The question is which of 11 crystals of space group P4/mmm has an elastic constant C44 of 175 GPa, within 7 GPa. Candidates were calculated one after another with PET-OMat-S using UPET 0.3.1.

For each candidate, the volume per atom is known from previous calculations and is shown in the table below.

\begin{tabular}{lr}
\hline
candidate & volume per atom (Å³) \\
\hline
Sc2ZnPb & 21.69 \\
Cd4Te2SeS & 25.77 \\
Mg3CdTe3Se & 26.02 \\
Cs2CdPbBr2Cl4 & 35.67 \\
SrCaS2 & 25.71 \\
TaNbRh6 & 14.78 \\
Mn2ZnNi & 13.06 \\
TiCrC2 & 9.39 \\
K2InAuI6 & 42.06 \\
FeNiIr2 & 12.95 \\
TiMo3 & 15.72 \\
\hline
\end{tabular}

For crystals of space group P4/mmm, earlier results indicate that the elastic constant C44 is mostly lower where the volume per atom is larger. This was taken into account when the candidates were chosen. The search was begun with Sc2ZnPb, for which 38 GPa was obtained. Too low a result led to the choice of a crystal with a smaller volume per atom, namely FeNiIr2 (12.95 Å³), which yielded 169 GPa. Since the result corresponds to the target of 175 GPa, this crystal was taken as the one sought.